Search over strain along [010] under uniaxial stress for a chosen mean nearest-neighbour distance of InCu3Ag2Sn2 (Pm)

The task is to find the strain along [010] under uniaxial stress at which InCu3Ag2Sn2 (Pm) has a mean nearest-neighbour distance of 2.710 Å, to within 0.001 Å. I use PBE in VASP 6.6.1 for the runs. The available settings are -1, 0, +1 and +2 %. I cannot run the calculation at any other value.

Starting at 0 %, I get 2.706 Å. The value so far is too low. Since stretching a crystal usually moves its atoms apart, I moved to +1 %, which gave 2.710 Å. The search is complete after two runs, as the result falls within the tolerance.